At which strain along [010] under uniaxial stress does the band gap of MgCd2SnO4 (Amm2) come to 0.874 eV, within 0.006 eV? The following runs with LAK in VASP settle this. The crystal structures were relaxed beforehand with r2SCAN+D3(BJ), a different method from the one used for these values. Only the settings -2, -1, 0, +1 and +2 % can be used for runs.

The search begins with a run at 0 %, which gives 0.891 eV.

Since the result is too high and a single point says nothing about the direction, we add a run at +2 %, which gives 0.964 eV.

The last step went the wrong way, so the next run is at -1 %, on the other side. It gives 0.860 eV.

Since -1 % and 0 % are neighbours and their results enclose 0.874 eV without either being within the tolerance, no available setting satisfies the criterion. The closest result, 0.860 eV, comes from -1 %. A straight line drawn between the two results meets the target at about -0.5 %.